Lattice parameter a of SrSe (rock salt) as a function of share of Sr replaced by Ca

The question is what share of Sr replaced by Ca brings the lattice parameter a of SrSe (rock salt) to 5.89 Å, give or take 0.02 Å. It is settled by PBEsol calculations in VASP 6.6.1. The available settings are 0, 25, 75 and 100 %, and no others.

The search begins at 25 %, which gives 6.13 Å. Too high. The direction is not yet known, so a second run is made at 75 %. It gives 5.97 Å. The last two runs, joined by a straight line, point to about 100 %. The run is made at 100 %, the nearest setting, and gives 5.88 Å. The result is within the tolerance. The search is complete after three runs.

Summary of every run, earliest first.

\begin{tabular}{lr}
\hline
share replaced (\%) & a (Å) \\
\hline
25 & 6.13 \\
75 & 5.97 \\
100 & 5.88 \\
\hline
\end{tabular}